I am searching for the biaxial strain in the (11-20) plane that brings the minimum direct gap of GaCuO2 (P6_3/mmc) to 1.77 eV, within 0.01 eV. Each run is a WC calculation in SIESTA. Geometries: relaxed earlier with LDA, then kept fixed for these calculations. I can only run the calculations at -1, -0.5, 0, +0.5 and +1 %.

I started at 0 % and got 1.84 eV.

Too high. With a single point I cannot tell the direction, so I tried -0.5 % as well and got 1.89 eV.

By a straight line through the last two results, the target lies at about +0.70 %. I ran the nearest setting, +0.5 %, and got 1.77 eV.

This is within tolerance, so the search ends after three runs.

I list every run so far below, in the order in which it was made.

```
strain (%)  minimum direct gap (eV)
0                              1.84
-0.5                           1.89
0.5                            1.77
```